Biaxial strain in the (001) plane required for a target minimum direct gap in HfSiO4 (I4_1/amd)

This section determines the biaxial strain in the (001) plane for which HfSiO4 (I4_1/amd) has a minimum direct gap of 5.900 eV, with a tolerance of 0.020 eV. The calculations were done with the unnamed code at the r2SCAN level. Only the settings 0, +1, +2 and +3 % can be run.

The first run, at 0 %, gives 6.367 eV. Run 1 was made at an extreme setting. Its result exceeds the target, which leaves the settings on one side as the only candidates. +2 % follows and yields 6.049 eV. The linear estimate is +2.9 %. The next run is therefore at +3 %, and it gives 5.899 eV. The deviation from the target is within the tolerance, which ends the search.

For reference, the runs are tabulated below in the order in which they were carried out.

```
strain (%)  minimum direct gap (eV)
0                             6.367
2                             6.049
3                             5.899
```